# Searching crystals of three elements for a given minimum direct gap

Among 11 crystals of three elements, we look for one with a minimum direct gap of 1.39 eV, to within 0.10 eV. Each candidate is calculated in turn, with PBE+D3 in Quantum ESPRESSO. Before these calculations, the crystal structures were relaxed with a different method, r2SCAN. The table below gives the mean atomic mass of each candidate, which is known beforehand.

\begin{tabular}{lr}
\hline
candidate & mean atomic mass (u) \\
\hline
Sn2TeS3 (C2) & 76.9 \\
Si3As3N (P6\_3/m) & 46.1 \\
K2CuSb (Cmcm) & 65.9 \\
InAgS2 (I-42d) & 71.7 \\
CdZnS2 (Ima2) & 60.5 \\
Mg2ZnO3 (P-3m1) & 27.0 \\
AgGaS2 (I-42d) & 60.4 \\
MgZn2O3 (P6\_3mc) & 33.8 \\
Si7GeC8 (P3m1) & 22.8 \\
KNO3 (R3m) & 20.2 \\
Si7PbC8 (P3m1) & 31.2 \\
\hline
\end{tabular}

Earlier results for crystals of three elements show that those with a higher mean atomic mass mostly have a smaller minimum direct gap. We use this to guide the choice.

The first candidate, Mg2ZnO3, comes out at 3.29 eV. That is too high, so next we take a crystal with a higher mean atomic mass: K2CuSb, whose mean atomic mass is 65.9 u. It gives 1.27 eV. By a linear estimate, the target should sit at a mean atomic mass near 63.6 u. So we try CdZnS2, whose mean atomic mass of 60.5 u is closest, and obtain 1.40 eV. This is the crystal we were looking for, found after three runs.